Among crystals of space group P4/mmm, a crystal with a given longitudinal speed of sound

Which of 12 crystals of space group P4/mmm has a longitudinal speed of sound of 4.8 km/s, within 0.1 km/s? The longitudinal speed of sound is calculated with MACE-MPA-0 in MACE for one candidate at a time. The volume per atom of each candidate is known from earlier calculations and is listed below.

```
candidate,volume per atom (Å³)
LaYGa2O6,11.7
Al5CoRu4,13.2
Na2ClF,19.1
MnFeCo2,11.7
AlInNi2,13.9
Co2NiRu,11.8
CaAl2PbO6,11.0
LiInS,22.6
MnNi6Sn,12.1
HfTiN2,10.8
ZrTaPC,14.5
ScAlN2,10.2
```

Since earlier results for crystals of space group P4/mmm show a larger volume per atom mostly going with a lower longitudinal speed of sound, the candidates are chosen accordingly.

To begin with, Al5CoRu4 is calculated and yields 6.8 km/s. That is too high, so a crystal with a larger volume per atom comes next: Na2ClF, whose volume per atom is 19.1 Å³. It gives 4.8 km/s. Since this is within the tolerance of the target value, this crystal is the one that was looked for, found after two runs.